Finding the pressure that gives NbSn2S6 (P-3m1) a chosen lattice parameter a

The pressure is varied until the lattice parameter a of NbSn2S6 (P-3m1), calculated with rVV10 in VASP, lies within 0.004 Å of 3.581 Å. Calculations are available only at 0, 2, 4 and 6 GPa.

The search starts at 0 GPa, which gives 3.635 Å. The value so far is too high. Since pressure usually shortens the lattice parameters, the next setting is 4 GPa, which gives 3.582 Å. That is close enough to 3.581 Å. The search needed two runs in all.